Calculations with PET-MAD-S 1.6, performed in UPET, were used to establish at which biaxial strain in the (10-10) plane the density of TaWMo3P5 (P3m1) came to 9.409 g/cm³ within a tolerance of 0.010 g/cm³. No settings other than -2.4, -1.6, -0.8 and 0 % could be used for the runs.

The initial setting was 0 %, for which 9.123 g/cm³ was obtained.

The current value was too low, and because stretching a crystal usually lowers its density, the search turned to the side this implied. At −0.8 % the result was 9.215 g/cm³.

The last two results, joined by a straight line, pointed to roughly −2.49 %. Since −2.4 % was the nearest available setting, the run was made there, giving 9.402 g/cm³.

This met the target of 9.409 g/cm³ within the tolerance, and no further runs were made.